The task: find the strain along [100] under uniaxial stress that gives Fe4Co5Ni (P4/mmm) a uniaxial stress of 4.8 GPa, within 0.5 GPa. We use r2SCAN in VASP. The available runs use -3, -1.5, +1.5 and +3 %, and nothing lies in between.

We start at -3 % and obtain -5.7 GPa. The current result is too low. Since more stretching needs more tensile stress, the next run moves to -1.5 %, which gives -2.9 GPa. A straight line through the last two runs reaches the target at about +2.6 %. The nearest available setting is +3 %, and it gives 4.8 GPa. With this value inside the tolerance, no further run is needed.